## Which of the crystals of space group R-3m that contain iridium has the wanted Fermi velocity

The question is which of 9 crystals of space group R-3m that contain iridium has a Fermi velocity of 3.338 ×10⁵ m/s to within 0.100 ×10⁵ m/s. The Fermi velocity is obtained candidate by candidate from PBE calculations in VASP 6.6.1.

Each candidate has already had its volume per atom calculated, and these earlier results are summarised below.

\begin{tabular}{lr}
\hline
candidate & volume per atom (Å³) \\
\hline
IrRu3 & 13.99 \\
Co2NiIr & 12.18 \\
Ni3Ir & 12.16 \\
PtIr & 15.04 \\
Cu3Ir & 12.87 \\
Co2RhIr & 12.86 \\
IrMo & 15.06 \\
CuIr & 13.48 \\
PdIr & 14.84 \\
\hline
\end{tabular}

Since earlier results for crystals of space group R-3m that contain iridium show that a larger volume per atom mostly comes with a higher Fermi velocity, we choose the next candidate with this in mind.

The first candidate is IrRu3, whose Fermi velocity comes out at 6.025 ×10⁵ m/s. Since the result is above the target, we turn to a crystal with a smaller volume per atom, namely Ni3Ir (12.16 Å³). It gives 2.312 ×10⁵ m/s. A linear estimate based on the last two results gives a volume per atom of about 12.67 Å³, and Co2RhIr, with 12.86 Å³, is closest among the remaining candidates. Its result is 3.371 ×10⁵ m/s. The search is thus finished after three runs, since this crystal is the one we set out to find.